The goal is a crystal with a Debye temperature of 97.88 K. A deviation of up to 10.00 K is accepted. There are 12 crystals that contain tin to choose from. We calculate them one by one with PET-OMAD-S in UPET.

Earlier calculations give the mean nearest-neighbour distance of each candidate. The table lists these values.

```
candidate              mean nearest-neighbour distance (Å)
SnPb4Te2Se3 (Cm)                                      3.08
Ge5SnPb4 (I-4)                                        2.70
Ta12Si2GeSn (Fm-3)                                    2.62
GeSn (wurtzite)                                       2.64
SnPbTe2 (R-3m)                                        3.16
Si10GeSn (Cm)                                         2.37
Si2Ge3SnN8 (Pm)                                       1.80
Si5Sn2Pb (Cmm2)                                       2.48
Cs4SnTe4 (P-43m)                                      3.19
Cd4Si2GeSnN8 (P1)                                     1.91
Ti4PdPt3Si2Sn2 (Cmm2)                                 2.57
Ge3Sn3N8 (R3)                                         1.89
```

The choice follows a trend seen in earlier results for crystals that contain tin. Those with a larger mean nearest-neighbour distance mostly have a lower Debye temperature.

The search begins with SnPb4Te2Se3, which gives a Debye temperature of 168.67 K. The value exceeds the target. A larger mean nearest-neighbour distance is called for. Cs4SnTe4 has 3.19 Å and gives 94.50 K. This meets the target of 97.88 K, so the search ends here.